For Al2GaB2As5 (Imm2), the strain along [100] under uniaxial stress is varied until the volume per atom is 18.462 Å³ within 0.010 Å³. Each run is a MACE-MPA-0+D3(BJ) calculation in MACE. Possible settings: -3, -2, -1 and 0 % only.

A first calculation at 0 % yields 18.720 Å³.

Current result too high, and stretching a crystal usually gives it more volume, so the search moves to −2 %. Result: 18.547 Å³.

Drawing a straight line through the last two results puts the target near −3.0 %. Next run at −3 %, the nearest available, gives 18.457 Å³.

Target reached within the tolerance after three runs, so no further runs are needed.